Question: which of 10 crystals of three elements has an effective hole mass of 1.38 mₑ, within 0.05 mₑ? We calculate the effective hole mass one candidate at a time, using PBE in PySCF 2.15.1. We did not relax the structures again here. They had already been relaxed with r2SCAN. Earlier calculations give the band gap of each candidate. The table below lists them.

```
candidate                   band gap (eV)
AlGa2Sb3 (P3m1)                      0.31
Al3As2P (P3m1)                       1.50
HfSi7C8 (Pm)                         1.60
CsCaBr3 (cubic perovskite)           4.50
Au3AsS3 (R3m)                        0.36
AlGa2As3 (P3m1)                      0.78
Si7SnC8 (Pm)                         1.62
CsGeBr3 (cubic perovskite)           0.65
CsSnBr3 (cubic perovskite)           0.60
Pb3SeS2 (I4/mmm)                     0.38
```

We pick candidates using earlier results for crystals of three elements. In that group, band gaps and effective hole masses mostly rise together.

The first candidate is HfSi7C8. Its effective hole mass comes out as 1.27 mₑ. Since the value is too low, we look for a larger band gap. Si7SnC8 has 1.62 eV. It gives 0.68 mₑ. The result for Si7SnC8 does not follow the trend. The band gap is not the only thing that counts. Since the value is too low, we look for a larger band gap. CsCaBr3 has 4.50 eV. It gives 1.40 mₑ. Result: CsCaBr3 gives 1.40 mₑ, which meets the target.